The question is which of 10 films that contain aluminium has a density of states near the Fermi level of 0.33 states/eV per atom, within 0.02 states/eV per atom. The density of states near the Fermi level is calculated with LDA in GPAW, one candidate at a time. The candidates and their mean nearest-neighbour distance, as known from earlier calculations, are set out below.

| candidate | crystal structure | film | mean nearest-neighbour distance (Å) |
|---|---|---|---|
| Al4CuPt(100) | I422 | 12.1 Å | 2.4887 |
| AlRu(001) | P2_13 | 7.1 Å | 2.4579 |
| NaAlSi(100) | P4/nmm | 6.1 Å | 2.6747 |
| Ta2NbAl9(100) | C2/m | 20.4 Å | 2.6629 |
| AlAu2(110) | I4/mmm | 11.7 Å | 2.7085 |
| NbAlRu2(110) | P4/mmm | 4.3 Å | 2.5372 |
| Al2Ir3Si4(111) | – | 10 Å, Al at the surface | 2.3998 |
| Al3CoAu(11-20) | P3m1 | 8.2 Å | 2.4128 |
| Al2CuAg(110) | P4mm | 4.0 Å | 2.5664 |
| Al4CuRh(100) | I422 | 11.9 Å | 2.4741 |

In earlier results for films that contain aluminium, the density of states near the Fermi level mostly falls as the mean nearest-neighbour distance rises, and this relation guided which candidate came next.

1. Starting with Al3CoAu(11-20), the calculation gives a density of states near the Fermi level of 0.41 states/eV per atom.
2. As the value is above the target, AlRu(001) is chosen next for its larger mean nearest-neighbour distance of 2.4579 Å, and it gives 0.90 states/eV per atom.
3. Against the general tendency, AlRu(001) lies further from the target, indicating that other factors besides the mean nearest-neighbour distance play a part. Since the value exceeds the target, the next candidate is NaAlSi(100), whose mean nearest-neighbour distance is larger at 2.6747 Å. Its result is 0.29 states/eV per atom.
4. Drawing a straight line through the last two points suggests a mean nearest-neighbour distance of roughly 2.6605 Å, and Ta2NbAl9(100), at 2.6629 Å, is the closest candidate left. Its value is 0.34 states/eV per atom.

This crystal is therefore the one that was sought, and the search ended there.